Finding the biaxial strain in the (001) plane that gives NaZnF3 (Pnma) a target in-plane stress

This search looks for the biaxial strain in the (001) plane that brings the in-plane stress of NaZnF3 (Pnma) to -2.0 GPa, to within 0.4 GPa, using r2SCAN calculations in VASP. The set of permitted settings is limited to -3, -1.5, +1.5 and +3 %.

At +3 %, the first run yields 3.6 GPa. The result is too high, and because more stretching needs more tensile stress, the search moves to +1.5 %. This run gives 1.9 GPa. A straight line through the last two runs reaches the target at about -1.9 %. The nearest available setting is -1.5 %, which gives -2.3 GPa. This is within the tolerance of the target, and the search ends after three runs.